Which biaxial strain in the (001) plane brings the in-plane stress of GaAlN2 (Cm) to 6.4 GPa, within 0.7 GPa? Calculations with SevenNet-l3i5+D3(BJ) in SevenNet 0.13.0 can answer this. No settings other than -2, -1, +1 and +2 % can be used for the runs.

At +1 %, the calculation gives 3.4 GPa.

Because more stretching needs more tensile stress, and the current value is too low, the appropriate next step is +2 %. The run there gives 6.5 GPa. With the result inside the tolerance, the search stops at this point.